The task is to find which of 13 crystals of space group Pmn2_1 has a volume per atom of 24.9 Å³, within 0.8 Å³. We calculate the volume per atom for one candidate at a time with PET-OMat-S+D3(BJ) in UPET.

We already know the mean atomic mass of all candidates. Here it is:

| candidate | mean atomic mass (u) |
|---|---|
| In2AsP | 83.88 |
| GeSnO4 | 42.56 |
| Li3TaO4 | 33.22 |
| WMoTe2Se2 | 115.49 |
| AlAuSe2 | 95.47 |
| PbO | 111.60 |
| W2SeS3 | 90.47 |
| In2SbAs | 106.58 |
| TaIrTe4 | 147.26 |
| SnSeS | 76.58 |
| Zn2SeS | 60.45 |
| CsRbPb2Cl6 | 84.55 |
| GaHO2 | 25.68 |

Within crystals of space group Pmn2_1, earlier results link the two properties. Crystals with a higher mean atomic mass mostly have a larger volume per atom, and we pick the next candidate with this in mind.

First we calculate GaHO2 and get 8.1 Å³.

We are below the target. The next crystal, In2SbAs, has a higher mean atomic mass (106.58 u) and gives 31.7 Å³.

A linear estimate from the last two results points to a mean atomic mass of roughly 83.27 u. The closest candidate left is In2AsP, at 83.88 u, which gives 27.0 Å³.

The last two results give a linear estimate of about 73.74 u for the mean atomic mass. Of the crystals still left, SnSeS is closest at 76.58 u. Its result is 24.2 Å³.

Its value is close enough to 24.9 Å³, which makes it the crystal we wanted. The search took four runs.